The aim was to find which of 11 crystals of space group P6_3/mmc that contain gallium had a formation energy of -0.41 eV/atom, within 0.06 eV/atom. The formation energy was calculated for one candidate at a time with PBE+U in VASP. The table below lists the volume per atom of each candidate, taken from earlier calculations.

| candidate | volume per atom (Å³) |
|---|---|
| Zn4GaCoO7 | 11.71 |
| Mn2GaBiO5 | 14.19 |
| AlGaCo4O7 | 11.37 |
| Eu3Al3Ga2 | 24.76 |
| GaInNi2O5 | 11.92 |
| GaCd4FeO7 | 14.38 |
| Mn4GaInO7 | 13.36 |
| Eu2Ga3Ir | 20.90 |
| Mn2GaInO5 | 13.04 |
| Eu2Ga3Ni | 20.73 |
| Ba2EuAl3Ga2 | 27.64 |

The choice was guided by earlier results for crystals of space group P6_3/mmc that contain gallium, in which a larger volume per atom mostly went with a higher formation energy.

1. The search began with GaInNi2O5, which gave -1.45 eV/atom.
2. This was too low, so a crystal with a larger volume per atom came next: Eu2Ga3Ni, whose volume per atom was 20.73 Å³. It gave -0.42 eV/atom.

This was the crystal that was sought, and the search stopped after two runs.